Our goal here is a band gap of 0.99 eV for Al2GeSe (I-42d), within 0.01 eV. We vary the biaxial strain in the (001) plane and calculate each setting with PBEsol in GPAW 26.7.0. The settings we can actually compute are -2.4, -1.6, -0.8 and 0 %, and that is the full list.

Running first at 0 %, we get 1.13 eV.

Starting at an end of the range, we get a value that is too high. That leaves one direction to search in. -1.6 % comes next and gives 0.99 eV.

This one lands close enough to 0.99 eV, inside the tolerance, and the search ends.